### Volume per atom of GeSb2S4 (R3m) as a function of pressure

The pressure at which the volume per atom of GeSb2S4 (R3m) equals 24.2 Å³, to within 0.1 Å³, is found by calculations in the unnamed code with rVV10. The calculations are restricted to the settings 0, 1.5, 3 and 6 GPa.

The search begins at 3 GPa, where the value is 22.7 Å³. With the value too low, the next setting is chosen on the side indicated by physics: pressure lowers the volume per atom. This gives 1.5 GPa, with the result 23.4 Å³. From the last two runs, a straight line puts the target near -0.2 GPa. Taking the closest setting, 0 GPa, gives 24.3 Å³. The tolerance is met, so no further run is needed.